# Tuning the work function of TaNbC2 (P4/mmm) by thickness of a film with (110) faces

The question was at which thickness of a film with (110) faces the work function of TaNbC2 (P4/mmm) reached 3.345 eV, within 0.010 eV. I answered it with calculations using PBE in GPAW. Only the settings 4.5, 6.7, 9 and 11.2 Å were available for runs, so I could not check anything in between.

The starting point was 6.7 Å, and the run there gave 3.493 eV. The value was above the target, but a single run gave no direction, so I tried 11.2 Å as well. That gave 3.617 eV. The result moved the wrong way, so the next setting was 4.5 Å, on the opposite side. It gave 3.344 eV. With that run inside the tolerance, the search was complete after three runs.